For Li2O (antifluorite), the biaxial strain in the (111) plane is sought at which the band gap equals 5.053 eV within 0.002 eV. The search uses PBE as implemented in Elk. Each structure had already been relaxed with PBEsol, and these calculations were performed on the resulting geometries. Runs may be carried out at -1.6, -0.8, 0, +0.8 and +1.6 %, and at no other settings.

The first run, at -0.8 %, gives 5.049 eV. Since the result falls short of the target and one run alone cannot indicate the direction, a second run at +0.8 % is made. This gives 4.994 eV. Reversing direction after a step the wrong way, a run at -1.6 % gives 5.058 eV. Between the adjacent settings -1.6 % and -0.8 % the result crosses 5.053 eV, but neither result is within tolerance, so no available setting qualifies. The closest is -0.8 % (5.049 eV). Interpolating linearly between them gives an estimate of about -1.16 %.